Calculations with PET-OMat-S in UPET are made for one candidate after another, to find which of 10 crystals of space group Cm has a density of 4.327 g/cm³ within 0.100 g/cm³.

Each candidate's mean atomic mass is known beforehand and given in the table.

| candidate | mean atomic mass (u) |
|---|---|
| CrW2N3 | 76.95 |
| AlNiCu | 49.74 |
| Zn4Pb4SeS7 | 87.11 |
| BaMg2Al2 | 47.98 |
| Si5GePb2 | 78.43 |
| Al2GaInN4 | 36.82 |
| Mg6Te4SeS | 63.94 |
| Si3Ge8Sn2Pb | 79.28 |
| Si5Ge3SnC3 | 42.75 |
| Sr2MgCd3Bi2Sb2 | 119.83 |

Among crystals of space group Cm, a higher mean atomic mass has in earlier results mostly gone with a higher density. The search makes use of this. The search begins with CrW2N3. Its density is calculated as 13.126 g/cm³. The result exceeds the target, so the search turns to a lower mean atomic mass. With Si5Ge3SnC3, whose mean atomic mass is 42.75 u, the value is 4.332 g/cm³. This lies within the tolerance of the target, and the crystal is the one looked for. The search ends after two runs.